One candidate at a time, PBE calculations in GPAW 26.7.0 give the ionisation energy of 8 single layers that contain carbon, with the aim of reaching 4.85 eV within 0.01 eV. For each candidate, the mean nearest-neighbour distance is already known from earlier calculations and is given below.

| candidate | mean nearest-neighbour distance (Å) |
|---|---|
| GeC | 1.8791 |
| Si7C | 2.0252 |
| SiGe3C4 | 1.8323 |
| Si3C5 | 1.5922 |
| GeSiC2 | 1.8108 |
| Si5C3 | 1.8650 |
| SiC | 1.7913 |
| Si3GeC4 | 1.8013 |

Since earlier results for single layers that contain carbon show that those with a larger mean nearest-neighbour distance mostly have a lower ionisation energy, the mean nearest-neighbour distance of each candidate offered a guide to where its ionisation energy would lie. For the first candidate, Si7C, the calculated ionisation energy is 4.70 eV. This is below the target, and Si5C3 is chosen next for its smaller mean nearest-neighbour distance of 1.8650 Å. It yields 4.85 eV. This matches the target of 4.85 eV, so the search stops with this crystal.